### Control of the pressure to set the density of PtWSe2S2 (C2/m)

For PtWSe2S2 (C2/m), the pressure required for a density of 8.46 g/cm³ within 0.03 g/cm³ is located by successive r2SCAN+rVV10 runs in the unnamed plane-wave code. Calculations are available only at the following settings: 0, 1, 2 and 3 GPa.

Starting at 0 GPa, the calculation returns 8.07 g/cm³. It is known that pressure raises the density. As the value so far is too low, the search moves to 1 GPa, which gives 8.29 g/cm³. From a straight line through the last two runs, the target lies at about 1.8 GPa. The run at 2 GPa, the closest available setting, gives 8.47 g/cm³. This lies within the tolerance, and the search ends.